Target: a transverse speed of sound of 2.4 km/s, within 0.1 km/s, among 11 crystals that contain titanium. Method: PET-OMat-S in UPET, one candidate per run. The table below summarises the mean nearest-neighbour distance for each candidate, taken from earlier calculations.

```
candidate                  mean nearest-neighbour distance (Å)
TiCoNiSi6 (I4mm)                                        2.3565
TiNiGe (half-Heusler)                                   2.4516
TiMoCN (P4/mmm)                                         2.1383
PbTiO3 (cubic perovskite)                               2.1499
La2TiFeO6 (Fm-3m)                                       2.1075
Ti2TaRu4W (P4/mmm)                                      2.6963
TiW4 (C2/m)                                             2.7332
TiVSi2 (Immm)                                           2.5377
Zr2HfTiSi4Ge4 (C2)                                      2.6660
TiMn2Co4Sb (P4/mmm)                                     2.5505
K2TiMoO6 (P4/mmm)                                       2.0950
```

In earlier results for crystals that contain titanium, those with a larger mean nearest-neighbour distance mostly had a lower transverse speed of sound. This trend is used to decide which candidate to try next.

PbTiO3 is calculated first, and its transverse speed of sound is 3.3 km/s. The value is too high. We move to a larger mean nearest-neighbour distance and take TiCoNiSi6 (2.3565 Å), which gives 4.0 km/s. The result for TiCoNiSi6 moved away from the target, against the rule of thumb, so the mean nearest-neighbour distance is not all that counts. The search continues. Since the value is too high, the next crystal should have a larger mean nearest-neighbour distance. The choice is TiW4, at 2.7332 Å, and it yields 2.4 km/s. This crystal is the one that was looked for, so the search ends here.